# Locating the strain along [11-20] under uniaxial stress at which CoPd (WC type) reached the desired transverse strain

The search concerned CoPd (WC type): at which strain along [11-20] under uniaxial stress would its transverse strain be 0.336 %, within 0.070 %? It was carried out with PBEsol in VASP. Calculations could be performed at -2.4, -1.2, +1.2 and +2.4 %, and at these settings alone.

A first run was made at +2.4 %. It gave −0.744 %. The current result was too low. As a crystal that is stretched in one direction usually shrinks across it, the setting was moved to +1.2 %, where the value came out at −0.367 %.

A straight line through the last two runs reached the target at about −1.0 %. The nearest available setting was −1.2 %, which gave 0.368 %. This lay within the tolerance of the target, and the search ended there after three runs.